Here is the search for a Debye temperature of 269.9 K, within 20.0 K, among 15 crystals of space group P4/mmm. The Debye temperature was calculated for one candidate at a time, with PBEsol in the unnamed plane-wave code.

The table below gives the mean nearest-neighbour distance for each candidate, taken from earlier calculations.

```json
[
  {"candidate": "TaAlC2", "mean nearest-neighbour distance (Å)": 2.176},
  {"candidate": "Al5Fe3", "mean nearest-neighbour distance (Å)": 2.438},
  {"candidate": "InAuPd2", "mean nearest-neighbour distance (Å)": 2.815},
  {"candidate": "TaNbW2", "mean nearest-neighbour distance (Å)": 2.777},
  {"candidate": "Hf2SnPbO6", "mean nearest-neighbour distance (Å)": 2.225},
  {"candidate": "NbAl5Ni4", "mean nearest-neighbour distance (Å)": 2.510},
  {"candidate": "Ti2CoW", "mean nearest-neighbour distance (Å)": 2.618},
  {"candidate": "Ta3W", "mean nearest-neighbour distance (Å)": 2.808},
  {"candidate": "Al5Ni2PtRu2", "mean nearest-neighbour distance (Å)": 2.522},
  {"candidate": "TiNb2Ru3", "mean nearest-neighbour distance (Å)": 2.676},
  {"candidate": "La2CuAg", "mean nearest-neighbour distance (Å)": 3.130},
  {"candidate": "SiGePb6O2", "mean nearest-neighbour distance (Å)": 2.665},
  {"candidate": "NbCo2Ru", "mean nearest-neighbour distance (Å)": 2.603},
  {"candidate": "TiAlMo2", "mean nearest-neighbour distance (Å)": 2.625},
  {"candidate": "Ti2CuRh", "mean nearest-neighbour distance (Å)": 2.635}
]
```

Past results for crystals of space group P4/mmm show the mean nearest-neighbour distance and Debye temperature moving in opposite directions for the most part, with a larger mean nearest-neighbour distance generally meaning a lower Debye temperature. That shaped the order of the search.

The search began with TiNb2Ru3, giving 378.1 K. Being above the target, this pointed towards a larger mean nearest-neighbour distance, so I took InAuPd2 next, with a mean nearest-neighbour distance of 2.815 Å, and got 282.1 K. So this is the crystal in question, and the search ended after two runs.